### Looking through crystals that contain aluminium for a wanted minimum direct gap

Search over 11 crystals that contain aluminium for a minimum direct gap of 0.450 eV, to within 0.060 eV. Calculations: PBE+D3 in CP2K 2026.2, one crystal at a time. Structures were relaxed beforehand with PBE.

Before starting, the mean atomic mass of each crystal is available, as follows.

| candidate | structure | mean atomic mass (u) |
|---|---|---|
| AlGa2SbP2 | I-4m2 | 58 |
| Al2Ga3As3P2 | R3m | 55 |
| AlGa4In3N8 | Pm | 48 |
| AlGaIn2O6 | Cm | 42 |
| LaAlO3 | R-3c | 43 |
| MgAl4SnO8 | F-43m | 27 |
| Al4AsP3 | R3m | 34 |
| AlGaInN3 | P3m1 | 42 |
| AlGa4In3P8 | Pm | 56 |
| Al5As4P | R3m | 47 |
| AlGaIn2O6 | P-6m2 | 42 |

Past results for crystals that contain aluminium: where the mean atomic mass is higher, the minimum direct gap is mostly smaller. Choosing candidates on that basis. Started with AlGaIn2O6 (P-6m2). Its minimum direct gap comes out at 1.884 eV. The value is too high, so the next pick has a higher mean atomic mass. Al2Ga3As3P2, with 55 u, gives 0.898 eV. That is above the target. Moved to a higher mean atomic mass with AlGa2SbP2, at 58 u. Result: 0.453 eV. Match found: this is the crystal that was looked for. Search closed.